Matching a target effective electron mass within crystals that contain copper

Which of 12 crystals that contain copper reaches an effective electron mass of 0.21 mₑ, within 0.02 mₑ? r2SCAN calculations in GPAW test one candidate at a time. The minimum direct gap of every candidate is known from earlier calculations and listed below.

```
candidate,minimum direct gap (eV)
Ga2CuAsS2 (I-4m2),0.37
Ca2GaCuSe4 (I-42m),1.25
ScCuNF (P3m1),1.68
HfZnCu2S4 (I-4),1.83
BaCu2Se2 (I4/mmm),0.64
TlCu2Br3 (Cmcm),2.19
CsCu2Cl3 (Cmcm),2.30
Lu4Cu4Se7S (Imm2),1.62
Mg2AlCuSe4 (I-42m),1.93
Rb2CuSbCl6 (Fm-3m),1.89
AlGaCu2Te2Se2 (C2),0.87
InCu7O4 (C2/m),0.69
```

Earlier results for crystals that contain copper show that a larger minimum direct gap mostly goes with a larger effective electron mass, which guides the choice. The first candidate, ScCuNF, gives 0.57 mₑ. To come down, the next choice is Ga2CuAsS2, whose minimum direct gap of 0.37 eV is smaller. It gives 0.10 mₑ. A straight line through the two latest results reaches the target at a minimum direct gap of about 0.68 eV. Next is InCu7O4, the closest left at 0.69 eV, giving 0.20 mₑ. This crystal fits the target, so the search stops here.